Goal: find which of 10 crystals that contain tin has a band gap of 0.529 eV, within 0.100 eV. Candidates are calculated one at a time with GAM in VASP 6.6.1. Known formation energy of the candidates, from earlier calculations:

| candidate | structure | formation energy (eV/atom) |
|---|---|---|
| CaSnO3 | I4/mcm | -1.948 |
| SnPbO3 | I4/mcm | -1.248 |
| SrSnO3 | I4/mcm | -1.978 |
| Zr6NiSn2 | P-62m | -0.433 |
| BaSnPbO4 | Cmc2_1 | -1.633 |
| ZnSnO3 | I4/mcm | -1.080 |
| Sc2FeGe2Sn4 | I4/mmm | 0.036 |
| BaSrSnO4 | Cmc2_1 | -2.095 |
| SiSn3 | I-42d | 0.351 |
| TiPtSn | half-Heusler | -0.378 |

Among crystals that contain tin, a higher formation energy has mostly gone with a smaller band gap in earlier results, and the choice follows this.

Run 1, CaSnO3: 2.059 eV.

Above target. The next candidate, TiPtSn, has a higher formation energy of -0.378 eV/atom and gives 0.515 eV.

This is the crystal that was looked for, and the search ends.